# Crystals that contain tellurium: search for a given longitudinal speed of sound

We searched 11 crystals that contain tellurium for one with a longitudinal speed of sound of 3.39 km/s (within 0.04 km/s). Candidates were calculated one after another with PBEsol in GPAW 26.7.0. We used the known mean atomic mass of the candidates, listed here.

| candidate | structure | mean atomic mass (u) |
|---|---|---|
| Zn4TeSe3 | P-43m | 78 |
| SnPbTeS | R3m | 121 |
| CdPb2Te2S | P-3m1 | 136 |
| AlCuTe2 | Pmn2_1 | 86 |
| Cu4SiGeTe6 | Cm | 93 |
| Ge2TeSe | P4/mmm | 88 |
| AlCuTe2 | I-42d | 86 |
| Ge4TeSe3 | R3m | 82 |
| Zn2TeSe | R3m | 84 |
| Hg4Te3S | Pmm2 | 152 |
| Zn4TeSe3 | Amm2 | 78 |

The choice followed earlier results for crystals that contain tellurium, in which a higher mean atomic mass was mostly accompanied by a lower longitudinal speed of sound.

First calculated was AlCuTe2 (Pmn2_1), with a longitudinal speed of sound of 4.03 km/s. This was too high, so a crystal with a higher mean atomic mass came next: SnPbTeS, whose mean atomic mass is 121 u. It gave 3.59 km/s. From a linear estimate through the last two results, the target lay near a mean atomic mass of 137 u. Of the candidates left, CdPb2Te2S came closest with 136 u. It gave 3.22 km/s. Between 121 u and 136 u was where the mean atomic mass of the wanted crystal should have been, according to the search rule and the results collected. When the search ended, no candidate left untried had a mean atomic mass in that range. The result nearest to it came from CdPb2Te2S, at 3.22 km/s.